We want the biaxial strain in the (001) plane at which Sc5InN6 (P2/m) has a volume per atom of 11.52 Å³, to within 0.02 Å³. To find it we run PBEsol in Quantum ESPRESSO 7.5 at several settings. Only 0, +0.8, +1.6 and +2.4 % are available as settings for a run.

A first calculation at +2.4 % yields 11.79 Å³. The value so far is too high. Since stretching a crystal usually gives it more volume, the next setting to try is +0.8 %, which gives 11.51 Å³. That meets the target of 11.52 Å³ within the tolerance, so no further runs are needed.